# Target Debye temperature within crystals of three elements

Using PBEsol in GPAW, candidates from 11 crystals of three elements are calculated in turn to find a Debye temperature of 491.4 K, within 20.0 K. Known mean atomic mass of each candidate:

\begin{tabular}{lrr}
\hline
candidate & structure & mean atomic mass (u) \\
\hline
VRuGe & P-6m2 & 74.9 \\
AlNO4 & P3\_221 & 17.5 \\
HfMoAs4 & Cm & 95.7 \\
Ni2AgGe & Heusler & 74.5 \\
HfGeO4 & P-42\_1m & 52.5 \\
Cs2ZrI6 & Fm-3m & 124.3 \\
Ca3SeO2 & P-3m1 & 38.5 \\
MgSiAs2 & I-42d & 50.6 \\
GaBAs2 & I-42d & 57.6 \\
TiTaGe2 & Amm2 & 93.5 \\
NaMnAs & P4/nmm & 50.9 \\
\hline
\end{tabular}

Guide for the choice: in earlier results for crystals of three elements, mean atomic mass and Debye temperature mostly move in opposite directions, a higher mean atomic mass with a lower Debye temperature. First candidate: NaMnAs, with a Debye temperature of 316.1 K. That is below the target, so the next candidate should have a lower mean atomic mass: AlNO4, whose mean atomic mass is 17.5 u. It gives 537.2 K. That is too high, so the next candidate should have a higher mean atomic mass: Ca3SeO2, with 38.5 u, which gives 483.2 K. Found after three runs: this crystal is within the tolerance of the target value.